Selecting among point defects in crystals that contain silicon by substitution energy

Which of 11 point defects in crystals that contain silicon has a substitution energy of 5.05 eV, within 0.20 eV? To answer this, the candidates are calculated one at a time with r2SCAN in VASP. Earlier calculations give the change in volume per atom for every candidate. They are listed below.

```
candidate,crystal structure,defect,change in volume (%)
SiS2,I-42d,"Ni-doped, cell of 24 atoms",-0.34
YRu2Si2,I4/mmm,"Al-doped, cell of 25 atoms",0.98
Si2GeN4,Imma,"C-doped, cell of 28 atoms",1.18
NbSi2C3,P3m1,"P-doped, cell of 24 atoms",4.20
Ba3Si4,P4_2/mnm,"Cs-doped, cell of 28 atoms",1.58
TiNiSi4,P4/mmm,"Co-doped, cell of 24 atoms",-0.04
BaSi6N8O,Imm2,"Al-doped, cell of 32 atoms",1.59
SiSnC2,R3m,"Al-doped, cell of 28 atoms",-2.19
Mg2Si,antifluorite,"P-doped, cell of 24 atoms",-1.00
CoSi2,fluorite,"Na-doped, cell of 24 atoms",2.87
SiO2,P3_221,"Sn-doped, cell of 27 atoms",4.34
```

The choice is guided by earlier results. For point defects in crystals that contain silicon, those with a larger change in volume per atom mostly show a higher substitution energy.

First, Al-doped SiSnC2 is calculated. The result is −1.94 eV. This falls short of the target. The next crystal, Sn-doped SiO2, has a larger change in volume per atom of 4.34 %. Its result is 5.05 eV. This is the crystal that was looked for. The search ends here.